# Screening crystals of four elements for a chosen Debye temperature

The task is to find which of 15 crystals of four elements reaches a Debye temperature of 690.1 K ±20.0 K. Candidates are run one by one with MACE-MPA-0 in MACE. The volume per atom of every candidate is already known from previous calculations:

| candidate | volume per atom (Å³) |
|---|---|
| Mg2BiSb3O12 (Cmm2) | 12.0 |
| Ta4Nb2CN2 (P1) | 13.8 |
| CaMgV2P4 (P4/mmm) | 17.5 |
| InBiSbAs (R3m) | 28.3 |
| Nb3SnPb2O9 (P4/mmm) | 13.9 |
| Hf8B3NO4 (R-3m) | 12.7 |
| AlNiCuRu (P4mm) | 12.4 |
| MgZnSnO4 (Pmma) | 12.0 |
| Zr4Zn3SnO12 (Im-3) | 12.6 |
| ZrHf2NbN4 (Pmm2) | 11.7 |
| TaNbV2C4 (P4/mmm) | 10.2 |
| Ca2AlSbO6 (Fm-3m) | 11.6 |
| MnCo2WP2 (Pmn2_1) | 11.6 |
| SrCaHf2O6 (Fm-3m) | 14.0 |
| TaPb2BiO6 (Pmna) | 15.7 |

Going by past results for crystals of four elements, those with a larger volume per atom mostly show a lower Debye temperature, and the candidate is chosen accordingly.

Starting with Ca2AlSbO6: 669.6 K. Too low. A smaller volume per atom should help, so the next candidate is TaNbV2C4, with a volume per atom of 10.2 Å³. It gives 703.0 K. So this one matches 690.1 K, and the search ends here.